We look for the pressure that brings the mean nearest-neighbour distance of LaYGa2O6 (P4/mmm) to 2.056 Å, within 0.002 Å, using PBE calculations in VASP 6.6.1. Each candidate setting must come from this list: 0, 3, 6 and 12 GPa.

Starting at 0 GPa, we get 2.096 Å. The current value is too high. It is known that pressure usually brings the atoms closer together, so the search shifts to 3 GPa and finds 2.084 Å.

A linear estimate places the target around 10.0 GPa. We take the nearest setting, 12 GPa, and obtain 2.055 Å. That meets the target of 2.056 Å within the tolerance, so no further runs are needed.